At which strain along [0001] under uniaxial stress does the volume per atom of RbNaCO3 (P3m1) come to 15.80 Å³, within 0.01 Å³? We determine this with PBEsol in Quantum ESPRESSO. The available settings are -1.5, -1, -0.5 and 0 %, and no others.

We start at -0.5 % and obtain 15.75 Å³. So far the result is too low, and stretching a crystal usually gives it more volume. The search therefore continues with 0 % and obtains 15.80 Å³. The value falls within the tolerance, and the search concludes here.